This search covers 8 crystals that contain sodium. The aim is a density of 5.0 g/cm³, with a tolerance of 0.1 g/cm³, and the density is computed with PBEsol in Quantum ESPRESSO for one candidate at a time.

The candidates and their known mean atomic mass are listed in the table.

| candidate | structure | mean atomic mass (u) |
|---|---|---|
| NaAsTeSe | R3m | 76.12 |
| Na2ZrMoO6 | R3 | 32.91 |
| Na2HgSn | F-43m | 91.32 |
| NaZnSb | P4/nmm | 70.04 |
| NaVO2 | C2/m | 26.48 |
| Na2HgO2 | I4/mmm | 55.71 |
| NaNbS3 | Amm2 | 42.42 |
| NaLiS2 | P-6m2 | 23.51 |

A useful guide comes from earlier results for crystals that contain sodium: where the mean atomic mass is higher, the density is mostly higher as well.

For the first candidate, NaLiS2, the result is 2.1 g/cm³. The target lies higher, so we went to a crystal with a higher mean atomic mass: NaAsTeSe, at 76.12 u, which gives 5.0 g/cm³. This is within the tolerance, so this crystal is the one sought.